### Which biaxial strain in the plane normal to [001] gives Ga3Co (P4_2/mnm) the wanted shortest interatomic distance

Question: at which biaxial strain in the plane normal to [001] does the shortest interatomic distance of Ga3Co (P4_2/mnm) reach 2.356 Å, within 0.002 Å? Answered by calculations with PBEsol in the unnamed code. Settings that can be run are limited to -3.19, 0, +1.66 and +2.65 %.

Initial setting 0 %. Result: 2.336 Å. So far the value is too low. The next run uses +2.65 %, chosen because stretching a crystal usually moves its atoms apart. It gives 2.357 Å. The target was 2.356 Å, and this result is within tolerance. Done.